For TaNbP2 (Imm2), the biaxial strain in the (001) plane that brings the minimum optical phonon frequency to 158.4 cm⁻¹ within 1.0 cm⁻¹ was sought through calculations with PBEsol in GPAW 26.7.0. Only the values 0, +1, +2 and +3 % can be sampled in the calculations.

The calculation at 0 %, the first of the series, gave 163.3 cm⁻¹.

Since the first run, at the outermost setting, gave too high a value, only one direction was left open. Accordingly, +1 % was examined next, and 158.2 cm⁻¹ was obtained.

As this falls within the tolerance, no further settings were examined.